We search 9 crystals of three elements for a volume per atom of 15.829 Å³, within 0.900 Å³. Each candidate is calculated in turn with r2SCAN in the unnamed plane-wave code.

We already have the mean atomic mass for every candidate, as follows.

| candidate | mean atomic mass (u) |
|---|---|
| SrAl2Ge2 (P-3m1) | 57.37 |
| CdPb3Te4 (Pm-3m) | 155.55 |
| Si2Sn3C (I-4m2) | 70.72 |
| BaAsF (Cmcm) | 77.08 |
| ScHfN2 (P4/mmm) | 62.87 |
| HgPbSe2 (P-4m2) | 141.43 |
| Zn2Cd3O5 (R-3m) | 54.80 |
| AlNi4Ge3 (Im-3m) | 59.96 |
| Co3PtRh2 (Cm) | 96.28 |

Earlier results for crystals of three elements show that those with a higher mean atomic mass mostly have a larger volume per atom. This guides the choice.

A first calculation on ScHfN2 gives 11.414 Å³. The value is below the target, so we pick a higher mean atomic mass. BaAsF has 77.08 u and gives 24.019 Å³. Linear estimate: a mean atomic mass of about 67.85 u. Nearest candidate left: Si2Sn3C, with 70.72 u. Result: 23.223 Å³. Result: none found. The search rule and the data collected place the mean atomic mass of the wanted crystal between 62.87 u and 70.72 u. Every candidate not yet tried lies outside this range. The closest value was ScHfN2's, at 11.414 Å³.